Which shear strain between [0001] and [1-100] gives Al3Sb2As (P3m1) a mean nearest-neighbour distance of 2.5499 Å, within 0.0005 Å? This is found by calculation, with PET-MAD-S 1.6+D3(BJ) in UPET. Calculations are limited to 0, +1.5, +3 and +4.5 %.

At 0 %, the first calculation gives 2.5566 Å.

+1.5 % comes next and gives 2.5530 Å. The opening run, made at the end of the range, came out too high, which left only one direction to search.

Drawing a straight line through the last two results puts the target near +2.8 %. At +3 %, the nearest available, the value is 2.5500 Å.

That meets the target of 2.5499 Å within the tolerance, so no further runs are needed.